**Screening films that contain oxygen for a target minimum direct gap**

Target: a minimum direct gap of 2.6 eV, within 0.1 eV, among 10 films that contain oxygen. Each candidate is calculated in turn with PBEsol in VASP. From earlier calculations, the candidates have the following mean nearest-neighbour distances.

```
candidate,crystal structure,film,mean nearest-neighbour distance (Å)
MgCd3O4(010),Amm2,13.0 Å,2.056
LiNbO3(11-20),R3c,10.3 Å,1.878
InAgGe2O6(11-20),R-3,10.4 Å,1.894
ScAl2InO6(10-10),P-3m1,8.4 Å,1.895
CaLi2SiO4(100),I-42m,7.6 Å,1.789
SnSiO4(100),P-42_1m,4.5 Å,1.695
Ba2TaBiO6(010),C2/m,9.0 Å,2.142
GeO2(001),Pbcn,7.2 Å,1.790
SrCeO3(11-20),P3m1,5.7 Å,2.206
MgZn2CdO4(010),Cm,6.7 Å,1.938
```

For films that contain oxygen, earlier results show that a larger mean nearest-neighbour distance mostly goes with a smaller minimum direct gap, and the choice of candidates follows this.

The first candidate is SrCeO3(11-20), with a minimum direct gap of 1.9 eV.

This is too low, so a crystal with a smaller mean nearest-neighbour distance is next: MgCd3O4(010), at 2.056 Å. It gives 0.5 eV.

The rule of thumb fails for MgCd3O4(010), whose result moved away from the target. So the mean nearest-neighbour distance alone does not determine the outcome. The search continues. To raise the result, SnSiO4(100) is chosen for its smaller mean nearest-neighbour distance of 1.695 Å. It gives 2.6 eV.

This is within tolerance of the target, 2.6 eV, so this crystal is the one sought. The search took three runs.